## Which of the crystals that contain magnesium has the wanted band gap

I looked for a crystal among 10 crystals that contain magnesium whose band gap is 2.1 eV, allowing 0.1 eV either way, using rVV10 in VASP on one candidate at a time.

I list the mean nearest-neighbour distance of each candidate here, as known from earlier calculations.

```
candidate,structure,mean nearest-neighbour distance (Å)
Mg3Sb2As2P2,Cmm2,2.6789
MgPbSe2,P3m1,2.6930
MgAsSe3,R-3,2.4628
MgTiO3,I4/mcm,2.0055
Mg2FeBr5Cl,P3m1,2.6455
MgSc2Se4,R-3m,2.5721
MgHfO3,I4/mcm,2.1154
MgCl2,P4/mmm,2.3845
Mg2Bi2Te5,P-3m1,2.9825
Mg3Sb2P4,P-43m,2.6653
```

Among crystals that contain magnesium, a larger mean nearest-neighbour distance has mostly gone with a smaller band gap in earlier results, so I let that guide which candidate to try.

For MgPbSe2, the first candidate, I get 0.8 eV. The result is too low. Next is MgCl2, whose mean nearest-neighbour distance is smaller at 2.3845 Å, and it gives 2.1 eV. This crystal meets the target within the tolerance, and I stopped after two runs.